## Picking a crystal by volume per atom from among crystals that contain aluminium

We have 11 crystals that contain aluminium, and we want the one whose volume per atom comes to 23.578 Å³, give or take 0.900 Å³. Each candidate gets its own HSE06 calculation in VASP. We don't have to calculate the mean atomic mass. It is already known for all candidates:

\begin{tabular}{lrr}
\hline
candidate & structure & mean atomic mass (u) \\
\hline
LaAlO3 & cubic perovskite & 43 \\
Al3InN4 & Pmm2 & 31 \\
AlBPN & P3m1 & 21 \\
AlAgSeS & I2\_12\_12\_1 & 61 \\
AlAgS2 & P-4m2 & 50 \\
AlCd2CuTe4 & I-42m & 103 \\
ScAlN2 & P4/mmm & 25 \\
Al2Ag2SO3 & C2 & 44 \\
AlGaO3 & R3c & 29 \\
AlCd2AgTe4 & I-42m & 109 \\
Al3InP4 & Pmm2 & 40 \\
\hline
\end{tabular}

Earlier results for crystals that contain aluminium show that those with a higher mean atomic mass mostly have a larger volume per atom, and we use this to guide the choice.

1. The first candidate is LaAlO3, which gives 10.773 Å³.
2. As the result falls short of the target, AlCd2CuTe4, with a higher mean atomic mass of 103 u, is calculated next and gives 31.436 Å³.
3. The result exceeds the target, so a lower mean atomic mass is needed. AlAgSeS has 61 u and gives 22.968 Å³.

This result is close enough to 23.578 Å³, which makes it the crystal we were after.